Calculations with r2SCAN in VASP 6.6.1 are used to determine the strain along [100] under uniaxial stress at which the volume per atom of ZnGa2S4 (I-4) equals 20.82 Å³, within a tolerance of 0.01 Å³. Only the settings -1, -0.5, 0, +0.5 and +1 % can be used in the calculations.

The run at 0 % serves as a starting point and gives 20.90 Å³.

Because the current value is too high and stretching a crystal usually gives it more volume, the setting is moved accordingly. The run at -1 % gives 20.82 Å³. This result lies within the tolerance of the target, and the search ends here.